This section determines the biaxial strain in its plane at which MnGa2S4 (single layer) attains a mean nearest-neighbour distance of 2.3443 Å, with a tolerance of 0.0010 Å. All runs use PET-OMat-S in UPET. The available runs are limited to 0, +0.75, +1.5 and +2.25 %.

The first run, at 0 %, gives 2.3357 Å. At this stage the value is too low. Because stretching a crystal usually moves its atoms apart, the search moves to +1.5 %. The result is 2.3481 Å. The last two runs define a straight line. It meets the target at roughly +1.04 %, so the next run is at +0.75 %. The value is 2.3420 Å. Between the neighbouring settings +0.75 % and +1.5 %, the result passes the target of 2.3443 Å. Neither setting comes within the tolerance. The closest value belongs to +0.75 % and is 2.3420 Å. An estimate by straight-line interpolation gives about +1.03 % for the target.